Searching crystals of two elements for a target maximum zone-centre phonon frequency without LO shift

We search 8 crystals of two elements for one with a maximum zone-centre phonon frequency without LO shift of 1899.01 cm⁻¹ to within 70.00 cm⁻¹, running rSCAN calculations in VASP 6.6.1 one candidate at a time.

The candidates and their mean atomic mass, which is known in advance, are as follows.

| candidate | structure | mean atomic mass (u) |
|---|---|---|
| BaC2 | I4/mmm | 53.78 |
| InAs | wurtzite | 94.87 |
| SrC2 | I4/mmm | 37.21 |
| NbAs | I4_1md | 83.91 |
| HfN | rock salt | 96.25 |
| YS | rock salt | 60.48 |
| AlCo | CsCl type | 42.96 |
| SnC | zinc blende | 65.36 |

Earlier results give us a hint for crystals of two elements. Those whose mean atomic mass is higher mostly have a maximum zone-centre phonon frequency without LO shift that is lower, so we pick candidates with that in mind.

1. The first candidate is HfN, with a maximum zone-centre phonon frequency without LO shift of 504.53 cm⁻¹.
2. Since the result is below the target, we pick a crystal with a lower mean atomic mass, namely BaC2 (53.78 u). It gives 1902.57 cm⁻¹.

That lies close enough to 1899.01 cm⁻¹, so this is the crystal the search was meant to find.